At which biaxial strain in the (100) plane does the volume per atom of Ta2W2Se3S5 (Cm) reach 20.05 Å³, within 0.08 Å³? We answer this with PBE+D3(BJ) calculations in GPAW. Only the settings 0, +1.5, +3 and +4.5 % are available, so the search is limited to these values.

First setting: 0 %. Result: 19.03 Å³. The current value is too low. From physics, stretching a crystal usually gives it more volume. That points us to +1.5 %, and the run gives 19.54 Å³. Following a straight line through the two latest results, the target should lie near +3.0 %. The run at +3 %, the nearest setting, gives 20.05 Å³. The result matches the target within the tolerance, so we stop here.

Below is the full list of runs, kept in the order in which they were done.

| strain (%) | volume per atom (Å³) |
|---|---|
| 0 | 19.03 |
| 1.5 | 19.54 |
| 3 | 20.05 |